My goal was to find, among 10 crystals of space group C2/m, one whose effective electron mass comes to 0.39 mₑ within 0.01 mₑ. I ran LDA calculations in CP2K 2026.2 for one candidate at a time. The atomic positions and cells were taken from a prior PBEsol relaxation. Earlier calculations give the band gap for each candidate, as follows:

```
candidate   band gap (eV)
Sc3In2N5             1.30
KSc2AgO4             2.27
ScAlCu2O4            1.97
Sc4AlInN6            0.84
YSc2Al3N6            0.81
Sc2Al2InN5           1.67
Sc3Al2InN6           0.72
NaSc2AgO4            2.27
VInCd2O6             1.08
ScInN2               1.37
```

From what we already know about crystals of space group C2/m, a larger effective electron mass usually comes with a larger band gap. That guided the next pick.

I started with YSc2Al3N6, whose effective electron mass came out at 0.34 mₑ. That was too low. I tried Sc4AlInN6 next, with a band gap of 0.84 eV, which is larger, and found 0.40 mₑ. So this one fits, and I did not need to look further.